We search 11 crystals that contain scandium for one with a band gap of 1.9 eV to within 0.2 eV, computing each candidate in turn with r2SCAN in VASP. Prior relaxation of the structures used PBE.

For all candidates, the mean atomic mass is available beforehand:

```
candidate             mean atomic mass (u)
KScCd2F8 (Cm)                        38.40
ScGa2InN4 (R3m)                      44.41
ScBO3 (R-3c)                         20.75
ScGaN2 (R3m)                         35.67
ScInCu2 (Heusler)                    71.72
Sc3GaO6 (R3)                         30.06
YScInN3 (P-3m1)                      48.45
KScZr2O6 (Amm2)                      36.25
Sc2In2CdHgC4 (P-4m2)                 68.06
ScHgC2 (P4/nmm)                      67.39
Sc2GaInN4 (P2/m)                     41.31
```

For crystals that contain scandium, a smaller band gap has mostly been found together with a higher mean atomic mass, and the selection relies on this. For YScInN3, the first candidate, the band gap comes out as 1.0 eV. To raise the result, the search moves to a lower mean atomic mass with Sc2GaInN4 (41.31 u), which gives 2.0 eV. With the target of 1.9 eV met, this crystal is the one sought, found after two runs.